Pressure as a control parameter for the density of Al2Cu (Fm-3m)

For Al2Cu (Fm-3m), the pressure is sought at which the density comes to 4.21 g/cm³, with a tolerance of 0.01 g/cm³. The runs are PBEsol calculations performed in the unnamed code. Within the present scheme, calculations are possible exclusively at -2, -1, 0, 0.3, 0.7, 1.5, 3, 5, 7.5 and 10 GPa.

Starting at 3 GPa, the calculation returns 4.27 g/cm³. The current value is too high. It is known that pressure raises the density. The search therefore moves to -1 GPa, which yields 4.12 g/cm³. From a linear estimate based on the last two runs, the target lies at about 1.40 GPa. The next run is therefore made at 1.5 GPa, the nearest available setting, and gives 4.21 g/cm³. This value meets the target of 4.21 g/cm³ within the tolerance, and no further run is needed.